At which shear strain between [100] and [001] does Al2AsP (P-4m2) attain a minimum direct gap of 1.32 eV, within 0.02 eV? The question was addressed by a series of PBE calculations in VASP. No settings other than 0, +1.8, +3.6 and +5.4 % are accessible in the calculations.

The first run, at 0 %, gave 1.49 eV. A value that was too high was obtained with the first run, which used an extreme setting. Settings on one side only are left to be tried. +1.8 % was run next and yielded 1.44 eV. A linear estimate from the last two results places the target near +6.1 %. The closest available setting is +5.4 %, which gave 1.29 eV. As the results at +1.8 % and +5.4 % fall on either side of the target, +3.6 % was calculated next and gave 1.37 eV. No setting meets the target. The target of 1.32 eV lies between the results for the neighbouring settings +3.6 % and +5.4 %, but neither is within the tolerance. The closest result, 1.29 eV, was obtained with +5.4 %. Linear interpolation between the two results reaches the target at about +4.7 %.